I searched 13 crystals of four elements for a Young's modulus of 98 GPa, allowing 10 GPa either way, calculating one candidate at a time with PBE in VASP.

Here are the candidates with their formation energy, as found in earlier calculations:

<table>
<tr><th>candidate</th><th>structure</th><th>formation energy (eV/atom)</th></tr>
<tr><td>Nb2MnCoSb2</td><td>R3m</td><td>−0.32</td></tr>
<tr><td>AlCuAsBr</td><td>I2_12_12_1</td><td>−0.30</td></tr>
<tr><td>BaPbSO6</td><td>F-43m</td><td>−1.08</td></tr>
<tr><td>Y2ScInN4</td><td>C2/m</td><td>−1.23</td></tr>
<tr><td>LiTi4CuS8</td><td>F-43m</td><td>−1.26</td></tr>
<tr><td>Zr2TaNbN4</td><td>P-6m2</td><td>−1.40</td></tr>
<tr><td>Na2HgSI</td><td>P4/mmm</td><td>−0.83</td></tr>
<tr><td>KLaHf2O6</td><td>P4/mmm</td><td>−3.31</td></tr>
<tr><td>BaSrZr2O6</td><td>Fm-3m</td><td>−3.28</td></tr>
<tr><td>Y2ScAlN4</td><td>I4/mmm</td><td>−1.37</td></tr>
<tr><td>MgHgTeSe</td><td>P3m1</td><td>−0.62</td></tr>
<tr><td>Zn4CdTe4S</td><td>Imm2</td><td>−0.50</td></tr>
<tr><td>AlGaIn2Sb4</td><td>P-4m2</td><td>−0.13</td></tr>
</table>

In my earlier results for crystals of four elements, those with a higher formation energy mostly have a lower Young's modulus. I used this to guide the choice, but only within crystals of four elements. The first candidate was LiTi4CuS8. Its Young's modulus came out as 77 GPa. The result was below the target, so the next run was Zr2TaNbN4, with its lower formation energy of −1.40 eV/atom. It gave 399 GPa. The value lies above the target, so I went on to Y2ScAlN4, whose formation energy is higher (−1.37 eV/atom). It gave 306 GPa. After three runs, I stopped the search without a match. Judging from the results so far and the rule that guided the search, the wanted crystal should have a formation energy between −1.37 eV/atom and −1.26 eV/atom, but none of the untried candidates lies in that range. The closest result was that of LiTi4CuS8, at 77 GPa.